Hunting for a particular effective electron mass among crystals of three elements

Calculations with PBE+D3 in CP2K, made one candidate at a time, are used to find which of 11 crystals of three elements reaches an effective electron mass of 0.57 mₑ, within 0.02 mₑ. Before any of these values were calculated, the structures were relaxed using r2SCAN. For each candidate, the minimum direct gap has already been calculated. Those values are as follows.

```
candidate  structure  minimum direct gap (eV)
CsRbO2          Imm2                      1.9
Zn4Te3Se       I-42m                      1.1
Ag3AsS3         C2/c                      1.7
Cd4Te3Se       I-42m                      0.6
InAlN2            Cm                      1.3
SiGeO4        P2_1/c                      3.0
LaHO2         P2_1/m                      4.3
K2CO3           C2/c                      4.1
Zn3SeS2           R3                      1.8
Mg3SeS2           R3                      3.0
K2SiF6         Fm-3m                      7.7
```

The choice is guided by what earlier results show for crystals of three elements: those with a larger minimum direct gap mostly also have a larger effective electron mass.

1. For Zn4Te3Se, the first crystal calculated, the effective electron mass is 0.09 mₑ.
2. The result falls short, pointing to a crystal with a larger minimum direct gap. We take LaHO2, at 4.3 eV, and obtain 0.50 mₑ.
3. Since the value is below the target, a crystal with a larger minimum direct gap comes next. K2SiF6, whose minimum direct gap is 7.7 eV, yields 0.57 mₑ.

This is the crystal being sought, so the search ends here.